# Tuning the ionisation energy of Bi2Te3 (single layer) by share of Te replaced by S

Using SIESTA with PBEsol, runs at several values of the share of Te replaced by S are made until the ionisation energy of Bi2Te3 (single layer) is within 0.050 eV of 5.464 eV. Runs are available only at the following settings: 0, 50, 83.3 and 100 %.

At 83.3 %, the starting point, the result is 6.399 eV. That is too high. One run does not show which way to go, so a second run follows at 50 %. It gives 5.615 eV. The last step went the right way but not far enough, so the next run goes further, to 0 %. It gives 5.470 eV. That falls within the tolerance, which completes the search in three runs.

The following table gathers every run described so far, listed in the order they were done.

```
share replaced (%)  ionisation energy (eV)
83.3                                 6.399
50                                   5.615
0                                    5.470
```